One candidate at a time, PET-OMat-S calculations in UPET 0.3.1 give the elastic constant C13 of 10 crystals of space group I4_1/amd, with the aim of reaching 136.0 GPa within 5.0 GPa.

Earlier calculations provide the volume per atom for every candidate, as listed in the table.

<table>
<tr><th>candidate</th><th>volume per atom (Å³)</th></tr>
<tr><td>Na2NiCl4</td><td>23.91</td></tr>
<tr><td>NiPd</td><td>13.19</td></tr>
<tr><td>SrAg2S2</td><td>24.49</td></tr>
<tr><td>MnB</td><td>8.31</td></tr>
<tr><td>NiAg</td><td>14.14</td></tr>
<tr><td>Si2Ge</td><td>21.38</td></tr>
<tr><td>ScZn2</td><td>17.29</td></tr>
<tr><td>HfZnN2</td><td>11.60</td></tr>
<tr><td>HfNiN2</td><td>10.56</td></tr>
<tr><td>BaLi4N2</td><td>15.20</td></tr>
</table>

Since earlier results for crystals of space group I4_1/amd show that those with a larger volume per atom mostly have a lower elastic constant C13, the volume per atom of each candidate offered a guide to where its elastic constant C13 would lie.

The first result is that of BaLi4N2: 14.0 GPa. This is too low, so a crystal with a smaller volume per atom is next: MnB, whose volume per atom is 8.31 Å³. It gives 132.8 GPa. With this, the search has found the crystal it was looking for after two runs.